## Which share of W replaced by Au brings W (bcc) to the target mean nearest-neighbour distance?

The aim is to find the share of W replaced by Au at which W (bcc) reaches a mean nearest-neighbour distance of 2.7845 Å, to within 0.0050 Å. We use r2SCAN calculations, run in the unnamed plane-wave code. We can only run the calculation at 0, 37.5, 62.5, 87.5 and 100 %.

The starting point is 37.5 %, with a result of 2.7695 Å. This is below the target, and one point is not enough to show which way to move. A second run at 62.5 % gives 2.7958 Å. No available setting meets the target. The neighbouring settings 37.5 % and 62.5 % bracket 2.7845 Å, yet both miss the tolerance. Of the two, 62.5 % comes closest at 2.7958 Å, and linear interpolation puts the target at about 52 %.